Using SIESTA 5.4.2 with vdW-DF-cx, we look for the biaxial strain in the (001) plane at which the density of MgZnO2 (P4/mmm) comes to 5.386 g/cm³, to within 0.020 g/cm³. Sampling is restricted to -3, -1.5, 0, +1.5 and +3 %, with nothing in between.

The search begins at -1.5 %, with a result of 5.269 g/cm³.

The value so far is too low. Since stretching a crystal usually lowers its density, the next run moves to -3 %, which gives 5.377 g/cm³. The target of 5.386 g/cm³ is met within the tolerance, and the search is complete after two runs.